**Finding a crystal with the right volume per atom among crystals of space group Pbam**

The question here is which of 15 crystals of space group Pbam has a volume per atom of 16.8 Å³, within 0.4 Å³. We calculate the volume per atom one candidate at a time with PBEsol in the unnamed code. The mean atomic mass is known for each crystal on the list:

| candidate | mean atomic mass (u) |
|---|---|
| Ca2PtO4 | 48 |
| Zn2SiO4 | 32 |
| Sc2Pt3Si2 | 104 |
| Ca2Mn2O5 | 30 |
| Zn2SnO4 | 45 |
| Mg2SnO4 | 33 |
| Pb3O4 | 98 |
| Ca2Ir2O5 | 61 |
| Ca2Cr2O5 | 29 |
| Nb2S5 | 49 |
| Cd2SnO4 | 58 |
| Na2MnCl4 | 35 |
| Nb2O5 | 38 |
| Ca2SnO4 | 38 |
| Ca2Co2O5 | 31 |

Earlier results give a useful rule for crystals of space group Pbam: where the mean atomic mass is higher, the volume per atom is mostly larger as well. We let this guide the choice. The first candidate is Ca2Cr2O5, which gives 11.4 Å³. With the value below the target, Cd2SnO4 is tried next for its higher mean atomic mass of 58 u. The result is 12.6 Å³. As the result falls short of the target, Ca2Ir2O5, with a higher mean atomic mass of 61 u, is calculated next and gives 11.5 Å³. With Ca2Ir2O5 we actually got further from the target, which the rule of thumb didn't predict. Clearly the mean atomic mass doesn't decide everything. With the value below the target, Pb3O4 is tried next for its higher mean atomic mass of 98 u. The result is 16.6 Å³. This result is close enough to 16.8 Å³, which makes it the crystal we were after.